Which crystal should we pick? The candidates are 11 crystals of space group P3m1. The goal is a minimum direct gap of 1.7 eV, within 0.1 eV. We compute the minimum direct gap of each candidate separately, with HSE06 in VASP. Keep in mind where the structures come from. They were relaxed earlier with r2SCAN.

We already know the mean atomic mass for every candidate. Here it is:

\begin{tabular}{lr}
\hline
candidate & mean atomic mass (u) \\
\hline
ZnS & 48.72 \\
AlGaBN3 & 24.92 \\
Y2AlGaN4 & 41.32 \\
AlBAsN & 31.68 \\
ZrSi2GeO8 & 29.00 \\
Mg2ZnCdS4 & 44.33 \\
Sc2AlGaN4 & 30.33 \\
Ga3SbAs2 & 80.13 \\
Al2GaInP4 & 45.30 \\
Al2InP3 & 43.62 \\
ScAlN2 & 24.99 \\
\hline
\end{tabular}

We can use a trend seen in crystals of space group P3m1. Those with a higher mean atomic mass mostly have a smaller minimum direct gap.

First up: ScAlN2. We get a minimum direct gap of 4.5 eV.

Since the value exceeds the target, the next candidate should have a higher mean atomic mass. This is ZnS, at 48.72 u, which yields 3.4 eV.

Too high, so the next pick has a higher mean atomic mass. That is Ga3SbAs2, at 80.13 u, and it comes out at 0.2 eV.

So far, nothing fits. Our rule, applied to the results, narrows the mean atomic mass to the range from 48.72 u to 80.13 u. We have no untried crystal in that range. The best we found was Ga3SbAs2, at 0.2 eV.